Which share of Os replaced by Fe gives In3Os (P4_2/mnm) the refractive index at 193 nm I want

At which share of Os replaced by Fe does the refractive index at 193 nm of In3Os (P4_2/mnm) reach 0.70, within 0.02? I answered this with TM calculations in VASP 6.6.1. Before these calculations, the structures had been relaxed with r2SCAN. I have 0, 25, 50 and 100 % to choose from when setting up runs, and nothing in between.

The first run, at 100 %, gives 0.50. The next run uses 50 % and gives 0.70. I chose it because the first run, made at the extreme setting, gave a result that was too low, so only settings on one side were left. The target of 0.70 is met within the tolerance, and the search stops.